Which strain along [100] under uniaxial stress brings the minimum direct gap of SiGe3O8 (C2/m) to 2.143 eV within 0.006 eV? PBEsol runs in GPAW decide it. The settings are limited to -2.4, -1.6, -0.8 and 0 %.

The first setting, -2.4 %, gives 2.240 eV.

Value too high at the extreme setting of the first run. That leaves settings on one side only. Next: -0.8 %, giving 2.142 eV.

This is within tolerance, and the search ends after two runs.